This example asks at which strain along [010] under uniaxial stress the maximum atomic spin moment of FeSe (Cmme) equals 2.762 μB, to within 0.007 μB. We answer it by calculations in VASP 6.6.1 with r2SCAN+rVV10. These calculations start from structures that had been relaxed with rev-vdW-DF2, not with the method used for the values themselves. Calculations are available only at the following settings: -1.5, 0, +1.5 and +3 %.

Our starting point is 0 %, which gives 2.673 μB. The value is too low. Since one run cannot tell us in which direction to move, we try a second setting, +3 %, and obtain 2.764 μB. This lies close enough to the target, and we stop here. By interpolation between the runs, we can estimate that exactly 2.762 μB is reached at about +2.93 %.